Search among crystals that contain tungsten by density

Among 11 crystals that contain tungsten, a crystal with a density of 6.11 g/cm³ within 0.40 g/cm³ is sought. The density is calculated for one candidate at a time, with PBE in Quantum ESPRESSO 7.5.

The table below lists the known mean atomic mass of each candidate.

| candidate | mean atomic mass (u) |
|---|---|
| Sr2CuWS6 (Fm-3m) | 61.5 |
| VWO5 (Pmma) | 45.0 |
| InW3 (Fm-3m) | 166.6 |
| WTeO6 (P4mm) | 50.9 |
| TaW4 (R-3m) | 183.3 |
| ZrTa4WC6 (P3m1) | 89.2 |
| Co2NiW3 (P-3m1) | 121.3 |
| W2N (P-31m) | 127.2 |
| TaWSiN (Pmm2) | 101.7 |
| WMo7N8 (P3m1) | 60.5 |
| WC (NiAs type) | 97.9 |

Among crystals that contain tungsten, a higher mean atomic mass has mostly gone with a higher density in earlier results. The choice of candidate is guided by this. Calculation of the first candidate, WC, yields 15.33 g/cm³. With the result too high, VWO5 is calculated next, as its mean atomic mass of 45.0 u is lower. The value obtained is 6.29 g/cm³. The target of 6.11 g/cm³ is met, so this is the crystal that was looked for.